# Screening crystals that contain zirconium for a target minimum optical phonon frequency

We look for a crystal with a minimum optical phonon frequency of 180.72 cm⁻¹, within 4.00 cm⁻¹, among 10 crystals that contain zirconium. Each candidate is calculated separately with r2SCAN, using GPAW.

Earlier calculations provide the mean nearest-neighbour distance for every candidate. These values are collected in the following table.

| candidate | structure | mean nearest-neighbour distance (Å) |
|---|---|---|
| ZrTaC2 | P4/mmm | 2.278 |
| ZrCd3 | Cu3Au type | 3.096 |
| ZrCoP | half-Heusler | 2.458 |
| ZrCo2Si2 | I4/mmm | 2.363 |
| ZrCo2 | cubic Laves | 2.562 |
| ZrNiSn | half-Heusler | 2.647 |
| ZrAg | P4/nmm | 2.908 |
| ZrSiS | P4/nmm | 2.611 |
| Zr2Au | I4/mmm | 2.987 |
| ZrGa3 | I4/mmm | 2.745 |

Among crystals that contain zirconium, a larger mean nearest-neighbour distance has mostly gone together with a lower minimum optical phonon frequency in earlier results, and the search uses this as a guide. The first calculation, for ZrSiS, yields a minimum optical phonon frequency of 131.13 cm⁻¹. The result lies below the target, so the next choice is ZrCo2Si2, with a smaller mean nearest-neighbour distance of 2.363 Å. This gives 171.11 cm⁻¹. A straight line through the last two results puts the target at a mean nearest-neighbour distance of about 2.303 Å. Of the candidates left, ZrTaC2 (2.278 Å) comes nearest, and it gave 189.41 cm⁻¹. After three runs, the search ends without a match. The results so far, taken together with the rule that guided the search, indicate that the wanted crystal should have a mean nearest-neighbour distance between 2.278 Å and 2.363 Å. None of the untried candidates falls in that range, however. The closest result was that of ZrTaC2, at 189.41 cm⁻¹.